Pressure as a control parameter for the band gap of Sn2Se3S (P3m1)

For Sn2Se3S (P3m1), the pressure required to bring the band gap to 0.20 eV, within 0.03 eV, was established by a series of PBE+D3(BJ) calculations with VASP. The search is limited to the values 0, 1.5, 3 and 6 GPa, at which calculations can be performed.

A value of 0.00 eV resulted from the initial run at 6 GPa.

The first run was performed at an end of the range of settings and fell short of the target. The remaining candidates therefore lay on one side only, and the calculation was repeated with 1.5 GPa, giving 0.34 eV.

Linear estimation from the last two runs gives approximately 3.4 GPa. The calculation was therefore performed at 3 GPa, the nearest setting available, and gave 0.21 eV.

This is within the tolerance, and the search was therefore ended.